**Screening crystals of three elements for a target effective hole mass**

We searched among 11 crystals of three elements for one with an effective hole mass of 0.449 mₑ, within 0.040 mₑ, calculating the effective hole mass with LDA in CP2K 2026.2 for one candidate at a time. The geometries underlying these results were relaxed with PBE+D3(BJ) in a preceding step. Earlier calculations provide the minimum direct gap for each candidate, and these values are collected in the following table.

```
candidate  structure  minimum direct gap (eV)
ScHS2         Cmc2_1                     1.49
Mo2SeS3         P2/m                     1.28
TiPb9O11          P4                     1.83
AlB5As6         Amm2                     0.68
In2SeS        P6_3mc                     0.32
ZnSnO2        P2_1/m                     1.49
AlB5P6          Amm2                     0.80
ZnGa2S4         R-3m                     0.82
ZrBrN           R-3m                     1.97
Mo2Se3S        P-6m2                     0.90
SbSI            Pnma                     1.51
```

Since earlier results for crystals of three elements show that a larger effective hole mass is mostly found where the minimum direct gap is larger, the search was directed accordingly.

1. The search started with TiPb9O11, whose effective hole mass comes out as 1.585 mₑ.
2. As the value lies above the target, the search continued with In2SeS, which has a smaller minimum direct gap of 0.32 eV and gives 0.129 mₑ.
3. A straight line through the last two results puts the target at a minimum direct gap of about 0.65 eV. Of those left, AlB5As6 comes nearest (0.68 eV), and it gives 0.465 mₑ.

Its value matches the target of 0.449 mₑ within the tolerance, so this is the crystal that was sought.